The task is to find, among 9 crystals of space group P-43m, one whose band gap is 1.9 eV, within 0.1 eV. I calculate candidates one by one with WC in Elk. I relaxed the crystal structures beforehand with PBEsol, a different method from the one behind these values. I start from the known mean atomic mass of the candidates, listed here.

| candidate | mean atomic mass (u) |
|---|---|
| Si5Ge3 | 45 |
| TaCu3S4 | 62 |
| AlB3N4 | 14 |
| In4Sb3As | 112 |
| InB3Sb4 | 79 |
| Li3NbS4 | 30 |
| Zr3HfO8 | 48 |
| InB3N4 | 25 |
| Si3Ge5 | 56 |

Earlier results for crystals of space group P-43m show that those with a higher mean atomic mass mostly have a smaller band gap, and I use that to guide the choice.

1. My first calculation is for In4Sb3As and gives 0.0 eV.
2. That is too low, so I take a crystal with a lower mean atomic mass next: TaCu3S4, whose mean atomic mass is 62 u. It gives 1.9 eV.

That is within the tolerance, so this is the crystal the search was for.